Matching a desired volume per atom across crystals of space group R-3c

We seek, among 11 crystals of space group R-3c, a crystal whose volume per atom equals 9.3 Å³ to within 0.1 Å³, calculating the volume per atom of each candidate in turn with GPAW 26.7.0 using WC.

For all candidates the mean atomic mass is available in advance, as the following table shows.

```
candidate  mean atomic mass (u)
TeO3                      43.90
InBO3                     34.73
ScBO3                     20.75
ZnCO3                     25.08
MgCO3                     16.86
Ga2O3                     37.49
In2O3                     55.53
AlBO3                     17.16
CaCO3                     20.02
LuGaO3                    58.54
ScGaO3                    32.54
```

Since earlier results for crystals of space group R-3c show that those with a higher mean atomic mass mostly have a larger volume per atom, the mean atomic mass of each candidate offered a guide to where its volume per atom would lie.

The first calculation, for TeO3, returns 11.6 Å³. Too high a result leads next to CaCO3, whose mean atomic mass of 20.02 u is lower, and the calculation gives 12.2 Å³. Against expectation, CaCO3 takes the search further from the target, showing that the mean atomic mass does not account for everything. Because the last value is too high, MgCO3 is chosen next for its lower mean atomic mass of 16.86 u, yielding 9.3 Å³. The crystal thus satisfies the requirement, and the search concluded after three runs.